Which of 13 crystals that contain silicon has a volume per atom of 33.60 Å³, to within 0.50 Å³? The volume per atom is obtained candidate by candidate from PBE calculations in VASP 6.6.1. The following table gives the known mean atomic mass of every candidate.

```
candidate          mean atomic mass (u)
Si3B (Pm-3n)                       23.8
Al3Si2N3 (Pmm2)                    22.4
Zr2Si3 (Pm-3m)                     53.3
Si3C (Cu3Au type)                  24.1
PdW2Si5 (P1)                       76.8
MoSi4 (Cmmm)                       41.7
Zr5Si (R32)                        80.7
Si2Sn5 (P4/mmm)                    92.8
Si4N3 (P-43m)                      22.1
Mo3Si4 (Pm-3m)                     57.2
SiB2 (P-4n2)                       16.6
ZrRu4Si (F-43m)                    87.3
CoSi (CsCl type)                   43.5
```

Earlier calculations on crystals that contain silicon indicate that mean atomic mass and volume per atom mostly rise together: a higher mean atomic mass usually accompanies a larger volume per atom. The candidates are chosen accordingly.

1. Calculated first, Si3C has a volume per atom of 12.42 Å³.
2. This is too low, so a crystal with a higher mean atomic mass is taken next: Si2Sn5, whose mean atomic mass is 92.8 u. It gives 33.47 Å³.

This crystal thus meets the target of 33.60 Å³ within the tolerance and ends the search after two runs.